Target: a band gap of 1.558 eV, within 0.200 eV, among 12 crystals that contain oxygen. Each candidate is calculated with revPBE in SIESTA 5.4.2, one after the other.

Values of the formation energy, known from earlier calculations, are available for every candidate:

```
candidate          formation energy (eV/atom)
HfSi3O8 (R3m)                          -2.695
HfSnO4 (P-4m2)                         -2.307
BaTi3Pb2O9 (P3m1)                      -2.501
CaPbO2 (Pmma)                          -1.866
Al2GaInO6 (Pm)                         -2.081
HfO2 (rutile)                          -3.366
ZnO (zinc blende)                      -1.419
WMoO6 (P4/mmm)                         -1.957
BaSrO2 (P4/mmm)                        -2.613
ScGaO3 (R32)                           -2.505
NbMoO5 (I4mm)                          -2.069
HfGeO4 (P6_3mc)                        -2.273
```

In crystals that contain oxygen, the band gap is mostly smaller when the formation energy is higher, as earlier results show. The search uses this trend to pick candidates.

Calculation of CaPbO2 comes first and gives 1.028 eV. Too low. The next candidate, NbMoO5, has a lower formation energy of -2.069 eV/atom and gives 0.000 eV. Against expectation, NbMoO5 moves the result away from the target. Since formation energy does not account for everything, the search proceeds. Since the value is below the target, a crystal with a lower formation energy is chosen next. This is BaTi3Pb2O9, at -2.501 eV/atom, and it gives 2.699 eV. The last two results define a straight line that meets the target at a formation energy of about -2.318 eV/atom. The nearest remaining candidate, HfSnO4 at -2.307 eV/atom, yields 1.479 eV. The value meets the target 1.558 eV within the tolerance, so this crystal is the result of the search.